The biaxial strain in the (010) plane is sought at which HfTi3O8 (Cmmm) has an effective hole mass of 2.499 mₑ, with a tolerance of 0.009 mₑ. Calculations with PBE in CP2K decide the question. The set of permitted settings is restricted to -1.5, -0.75, 0, +0.75 and +1.5 %.

A first calculation at −1.5 % returns 2.608 mₑ. With 0 %, the next run gives 2.499 mₑ. This setting was chosen because the first run, made at the outermost available setting, gave a value above the target, which leaves settings on one side only. With this result the target of 2.499 mₑ is reached within the tolerance, and the search stops.